## Volume per atom of RbCdH2I3O (Cc) as a function of strain along [001] under uniaxial stress

The aim is to establish the strain along [001] under uniaxial stress for which the volume per atom of RbCdH2I3O (Cc) lies within 0.006 Å³ of 30.733 Å³. To this end, runs at several settings were made with PET-MAD-S 1.6 in UPET 0.3.1. Calculations can be performed only at the following settings: 0, +0.5, +1 and +1.5 %.

Starting at +1 %, one obtains 30.745 Å³. At this stage the result is too high. It is known that stretching a crystal usually gives it more volume, and the search therefore moves to +0.5 %, where the value is 30.715 Å³. Although the target of 30.733 Å³ is enclosed by the results for +0.5 % and +1 %, two neighbouring settings, both miss the tolerance. The best available setting is therefore +1 %, with 30.745 Å³. By linear interpolation, the target would be reached at about +0.80 %.